**How to tune the lattice parameter b of Pb6SeS5 (C2/m) through the pressure**

At which pressure does the lattice parameter b of Pb6SeS5 (C2/m) reach 4.161 Å? We allow a tolerance of 0.004 Å and find the answer with TPSS calculations in VASP. It helps to know from the start that runs are possible only at 0, 1, 2 and 4 GPa and at no setting in between.

We begin at 0 GPa. This first run gives 4.247 Å. At this point the result is too high. Here a basic fact helps us: pressure usually shortens the lattice parameters. Following it, we choose 1 GPa for the next run and obtain 4.223 Å. The last two runs define a straight line, and that line reaches the target near 3.6 GPa. The closest setting on offer is 4 GPa. It gives 4.161 Å. That result lies within the tolerance, and we can stop here. The search took three runs.